This section searches 11 crystals that contain boron for a degree of spin polarisation near the Fermi level of 39.02 % within 2.00 %, calculating one candidate at a time with r2SCAN+rVV10 in VASP 6.6.1. Before these calculations, the structures were relaxed with PBEsol. The following table lists the candidates together with the mean atomic mass of each, already known.

```
candidate        mean atomic mass (u)
FePtB2 (Amm2)                   68.14
FeCoB2 (Pmn2_1)                 34.10
FeCoB (Fmmm)                    41.86
Mn2AlB2 (Cmmm)                  31.70
Fe2B (I4/mcm)                   40.83
FeCoB2 (Imma)                   34.10
MnWB2 (Amm2)                    65.10
FeNiB2 (Imma)                   34.04
FeNiB2 (Amm2)                   34.04
CrB2 (P6/mmm)                   24.54
FePdB2 (Imma)                   45.97
```

For crystals that contain boron, previous calculations indicate that the degree of spin polarisation near the Fermi level is mostly lower where the mean atomic mass is higher. The candidates are selected on this basis. For Mn2AlB2, the first candidate, the calculation gives 54.09 %. The result exceeds the target. The next candidate is therefore Fe2B, whose mean atomic mass is higher at 40.83 u. Its result is 37.94 %. The crystal sought has thereby been found, after two runs in total.